The pressure is sought at which the change in volume per atom of CuBr (zinc blende) comes to −1.031 %, to within 0.100 %. Runs use r2SCAN with GPAW 26.7.0. The answer is limited to the computed settings, which are 0.5, 1, 1.5 and 2 GPa.

A first calculation at 2 GPa yields −3.600 %. A value below the target at the end of the range leaves only one direction open. The run with 1.5 GPa comes next and gives −2.766 %. A linear estimate through the last two points gives about 0.46 GPa, so the next run is at 0.5 GPa. It yields −0.997 %. The result lies within the tolerance, and the search stops here.

The table that follows lists each run described above, in order.

| pressure (GPa) | change in volume (%) |
|---|---|
| 2 | −3.600 |
| 1.5 | −2.766 |
| 0.5 | −0.997 |